Crystals that contain nickel and their maximum atomic spin moments: finding a match

The question is which of 11 crystals that contain nickel has a maximum atomic spin moment of 3.125 μB, within 0.090 μB. We calculate the maximum atomic spin moment with PBE in the unnamed code, one candidate at a time. The structures weren't relaxed again. They had been relaxed with PBEsol before. From earlier calculations, we already know the density of states near the Fermi level of each candidate:

| candidate | DOS within 0.2 eV of the Fermi level (states/eV per atom) |
|---|---|
| Fe5Ni2 (C2/m) | 1.016 |
| CoNi2Cu4Pt (P4/mmm) | 1.158 |
| Fe4CoNi2Pt (P4/mmm) | 0.897 |
| Mn3Ni2PtSb3 (P3m1) | 0.246 |
| Ni3Pd (Cmmm) | 1.586 |
| FeCo3Ni3Pt (Pmm2) | 0.992 |
| CoNi2PtMo4 (P4/mmm) | 0.753 |
| CoNi2PtRu4 (P4/mmm) | 1.325 |
| MnGaNi2 (Heusler) | 0.675 |
| FeCo3Ni3Pt (P-4m2) | 0.986 |
| MnFeNi6 (Fm-3m) | 0.752 |

The choice is guided by earlier results for crystals that contain nickel, in which a higher density of states near the Fermi level mostly came with a smaller maximum atomic spin moment.

1. The first candidate is Fe4CoNi2Pt, which gives 2.635 μB.
2. We're under the target, so the next candidate should have a lower density of states near the Fermi level. MnFeNi6 has 0.752 states/eV per atom, and it comes out at 3.108 μB.

This result falls within the tolerance, which makes this crystal the one being looked for.